Among 15 crystals of space group I4mm that contain silicon, the one with an elastic constant C33 of 429.2 GPa, within 10.0 GPa, is sought. Candidates are calculated one after another with MACE-MPA-0, using MACE.

For each candidate, the volume per atom has been determined in earlier calculations:

```
candidate    volume per atom (Å³)
VW4Si9Ge                     13.6
TaMo3Si4Ge4                  14.6
WSiGe                        14.4
Pt4SiGe3                     15.8
NiPt3Si4                     13.8
BaGaNi2Si                    20.5
Pt3IrSi4                     14.3
Ta2NbSiC2                    14.0
CoNiPtSi6                    14.2
CoNiRuSi6                    13.8
CoPtRuSi6                    14.7
BaPdSiGe2                    21.7
HfWSi                        16.5
PdPt3Si4                     14.3
LaCo2SiGe                    16.6
```

For crystals of space group I4mm that contain silicon, a larger volume per atom has in earlier results usually been accompanied by a lower elastic constant C33. The next candidate was selected accordingly. For the first candidate, LaCo2SiGe, the elastic constant C33 comes out as 164.8 GPa. To raise the result, a candidate with a smaller volume per atom is selected: VW4Si9Ge (13.6 Å³), giving 551.9 GPa. From the last two results, a linear estimate gives a volume per atom of roughly 14.6 Å³. The nearest remaining candidate, TaMo3Si4Ge4, has 14.6 Å³ and gives 388.5 GPa. The straight line through the two latest results indicates a volume per atom of about 14.4 Å³. Among those left, WSiGe, at 14.4 Å³, is nearest. It yields 409.3 GPa. Since the result is too low, Ta2NbSiC2 is chosen next for its smaller volume per atom of 14.0 Å³. Its calculated value is 284.8 GPa. The calculation for Ta2NbSiC2 moved the result away from the target, in contradiction to the rule of thumb. The volume per atom alone does not decide the outcome, and further candidates are calculated. To raise the result, a candidate with a smaller volume per atom is selected: NiPt3Si4 (13.8 Å³), giving 432.9 GPa. This crystal is therefore the one sought.